For Ti (hcp), the share of Ti replaced by Co is to be found at which the density equals 6.7 g/cm³ within 0.2 g/cm³. To this end, a series of calculations is performed in LAMMPS with MEAM. Runs were possible at 0, 50, 83.3 and 100 % only, and the discussion below is confined to these settings.

The first calculation, at 83.3 %, gives 8.3 g/cm³. Because the value is too high and one run does not show which way to move, a second setting, 100 %, is tried. The result there is 8.9 g/cm³. Drawing a straight line through the two most recent results, the target would be met at approximately 39 %. The calculation is therefore made at 50 %, the nearest available setting, and gives 6.7 g/cm³. This is sufficiently close to the target value of 6.7 g/cm³, and the search ends here.